## Matching a set minimum direct gap across crystals of three elements

Candidates are calculated one after another until one has a minimum direct gap of 3.388 eV, within 0.100 eV. The pool holds 12 crystals of three elements. The method is GLLB-SC in GPAW 26.7.0. The crystal structures had been relaxed beforehand with r2SCAN.

Already known for all candidates is the mean atomic mass. It appears in the table.

| candidate | structure | mean atomic mass (u) |
|---|---|---|
| CdHgS2 | R3m | 94.3 |
| AlIn2As3 | Imm2 | 80.2 |
| GeSeS | I2_12_12_1 | 61.2 |
| Si2GeO6 | C2 | 25.0 |
| CsSnI3 | cubic perovskite | 126.5 |
| MgSiSe3 | R-3 | 57.9 |
| Na2PdC2 | P-3m1 | 35.3 |
| Si5Ge7P16 | P1 | 40.9 |
| MgSnSe3 | R-3 | 76.0 |
| CdHg5Te6 | P1 | 156.7 |
| Zr3Si3N8 | C2 | 33.6 |
| Ge2SnTe3 | Immm | 107.8 |

For crystals of three elements, the mean atomic mass and the minimum direct gap tend to move in opposite directions. A higher mean atomic mass usually means a smaller minimum direct gap. The search uses this pattern.

The calculation for Na2PdC2 comes first. Its minimum direct gap is 2.469 eV. The value is too low. The search moves to a lower mean atomic mass. For Si2GeO6, with 25.0 u, the result is 8.351 eV. The linear estimate from the last two results is a mean atomic mass of roughly 33.7 u. Zr3Si3N8, with 33.6 u, is the closest of those left, and its result is 3.361 eV. This crystal meets the target of 3.388 eV. The search ends here.